This search runs through 9 crystals that contain silicon, one PET-MAD-S 1.6 calculation in UPET at a time, until a longitudinal speed of sound of 5.7 km/s, within 0.1 km/s, turns up.

Earlier work has calculated the volume per atom for all candidates. The table lists them.

| candidate | structure | volume per atom (Å³) |
|---|---|---|
| Si7GeSn2 | Imm2 | 23.04 |
| Zr2TaSi3C6 | P3m1 | 12.95 |
| Ta2SiGe2PbC2 | P2 | 19.01 |
| TaNbW2Si6Ge2 | Pc | 14.29 |
| W2SiGe | P-6m2 | 15.39 |
| TaSiC2 | R-3m | 9.85 |
| Be2SiSnSb3As | P1 | 24.71 |
| SiGe3Sn2N8 | C2 | 12.11 |
| Mg4SiGe | P4/mmm | 21.30 |

Earlier data on crystals that contain silicon suggest that the volume per atom and the longitudinal speed of sound move apart: a larger volume per atom mostly comes with a lower longitudinal speed of sound. The choice of candidates follows this. For Ta2SiGe2PbC2, the first candidate, the calculation returns 4.0 km/s. Too low. We turn to TaSiC2, whose volume per atom is smaller at 9.85 Å³, and obtain 6.7 km/s. The last two results, joined by a straight line, suggest a volume per atom of about 13.24 Å³. Among those left, Zr2TaSi3C6 (12.95 Å³) fits best. Its result is 7.1 km/s. Against expectation, Zr2TaSi3C6 takes the result further from the target. The volume per atom clearly does not settle everything, and the search goes on. Since the value lies above the target, we choose W2SiGe for its larger volume per atom, 15.39 Å³. Its result is 5.7 km/s. The result meets the target of 5.7 km/s, so this crystal is the answer.